Screening crystals that contain potassium for a target transverse speed of sound

The search covers 13 crystals that contain potassium, and ends when a candidate with a transverse speed of sound of 2.842 km/s, within 0.090 km/s, is found. Each PBE calculation is done in VASP. Each candidate's volume per atom is already known from earlier work and is given in the table below.

| candidate | volume per atom (Å³) |
|---|---|
| K2Ca2BiAs (P4mm) | 37.78 |
| RbKZn2F6 (Fm-3m) | 14.43 |
| K3TlCl4 (Pm-3m) | 33.07 |
| KLaZr2O6 (Fm-3m) | 14.44 |
| KLaHf2O6 (Fm-3m) | 14.07 |
| Rb2K2Se3S3 (Cm) | 32.49 |
| KLaTi2O6 (Fm-3m) | 12.18 |
| K2NaAlAsP (Ima2) | 26.93 |
| K2NaYF6 (Fm-3m) | 17.53 |
| K2ClF (P4/mmm) | 27.26 |
| KYF4 (R-3m) | 16.49 |
| RbKLa2Te4 (C2/m) | 40.76 |
| KTa2AgO6 (P4/mmm) | 12.91 |

In earlier results for crystals that contain potassium, those with a larger volume per atom have mostly had a lower transverse speed of sound. This trend, which holds for crystals that contain potassium, is used to guide the choice.

The first calculation, for Rb2K2Se3S3, gives a transverse speed of sound of 1.564 km/s. Since this lies below the target, the next candidate is K2NaYF6, with a smaller volume per atom of 17.53 Å³. It gives 2.529 km/s. Drawing a straight line through the two latest results gives a volume per atom of about 12.68 Å³. KTa2AgO6, with 12.91 Å³, is the nearest of those remaining and gives 3.500 km/s. On a linear estimate, the target corresponds to a volume per atom near 16.04 Å³. Among the remaining crystals KYF4 is closest, at 16.49 Å³, and its result is 2.777 km/s. With this result the crystal sought has been found, and the search ends.